At which pressure does the change in volume per atom of NiSi2 (fluorite) come to -5.04 %, within 0.30 %? This is answered by PBE calculations carried out in SIESTA. Runs are restricted to 4, 8, 12 and 16 GPa, and no other settings can be used.

The first run, at 16 GPa, gives -8.73 %. A result below the target was obtained at the very first setting, which lay at one end of the range. Only one direction was therefore left open, and 8 GPa was run next, giving -4.93 %. This is within the tolerance, and the search ends. From interpolation between the runs, about 8.23 GPa would give exactly -5.04 %.